A wanted transverse speed of sound among crystals of space group Cm: search notes

Among 10 crystals of space group Cm, I want the one whose transverse speed of sound comes to 1.519 km/s within 0.100 km/s. The transverse speed of sound is calculated with PET-OMAD-S in UPET, candidate by candidate. The mean atomic mass is already known for every candidate:

| candidate | mean atomic mass (u) |
|---|---|
| Cu2HgPbSeS3 | 89 |
| Zr2Hf2CN3 | 74 |
| Hg2SeS | 128 |
| Al3Ga3InAs7 | 66 |
| Ge2Pb2C | 114 |
| SnPb4Te2Se3 | 144 |
| GaAlN2 | 31 |
| ZnCd4Se5 | 91 |
| Cd8Te6SeS | 111 |
| Nb3V3CN5 | 43 |

Earlier results for crystals of space group Cm show that those with a higher mean atomic mass mostly have a lower transverse speed of sound. I use this to choose the next candidate.

The first crystal I calculate is Zr2Hf2CN3, with a transverse speed of sound of 3.796 km/s.

Too high. I switch to a higher mean atomic mass, choosing SnPb4Te2Se3 at 144 u: 1.573 km/s.

This is the crystal I was looking for, and the search ends after two runs.